**A crystal with the wanted density among crystals of space group P6_3/mmc**

Here is the search for a density of 5.7 g/cm³, within 0.3 g/cm³, among 14 crystals of space group P6_3/mmc. Each candidate was calculated in turn with MS2 in VASP.

Each candidate's mean atomic mass was known in advance:

\begin{tabular}{lr}
\hline
candidate & mean atomic mass (u) \\
\hline
Li3Bi & 57.4 \\
Ta2AlC & 100.2 \\
ScN & 29.5 \\
Sn & 118.7 \\
MgVN2 & 25.8 \\
ZnSn3 & 105.4 \\
Li3P & 12.9 \\
La & 138.9 \\
BaO & 76.7 \\
K3Sb & 59.8 \\
PbS & 119.6 \\
Li3As & 23.9 \\
Ti2AlC & 33.7 \\
ZnPb3 & 171.7 \\
\hline
\end{tabular}

For crystals of space group P6_3/mmc, previous results suggest that the mean atomic mass and the density mostly rise together. Candidates with a higher mean atomic mass should therefore have a higher density, and I chose on that basis.

1. I started with ScN, which gave 3.6 g/cm³.
2. That is too low, so the next candidate needed a higher mean atomic mass: K3Sb, with 59.8 u. It gave 2.3 g/cm³.
3. For K3Sb the result went the opposite way from what the mean atomic mass suggested, so the mean atomic mass is not the only factor. To bring the value up, I chose Sn, with a higher mean atomic mass of 118.7 u, and it gave 5.7 g/cm³.

This one fits, and the search ended after three runs.